We search 11 crystals of space group C2/m for a band gap of 1.53 eV, within 0.09 eV. One candidate is calculated at a time, with RPBE in SIESTA. The structures used here come from an earlier relaxation with PBEsol.

Each candidate's mean atomic mass is already known. It is listed below.

| candidate | mean atomic mass (u) |
|---|---|
| W2MoSi6 | 70.24 |
| TiO2 | 26.62 |
| Si3Ge2 | 45.90 |
| Li2MnO3 | 19.47 |
| Ga2O3 | 37.49 |
| Al4Ni3 | 40.57 |
| Sc3Al2GaN6 | 28.55 |
| CuCrO2 | 36.88 |
| Sr2NbRuO6 | 46.52 |
| Pb4TeSe2S | 143.30 |
| TaNbC2 | 74.47 |

Among crystals of space group C2/m, a higher mean atomic mass mostly goes with a smaller band gap. Earlier results show this, and the search uses it.

Candidate 1 is TaNbC2, with a result of 0.00 eV.

Below the target, so we move to a lower mean atomic mass. Li2MnO3 has 19.47 u and gives 1.58 eV.

The search is complete. This is the crystal it was looking for.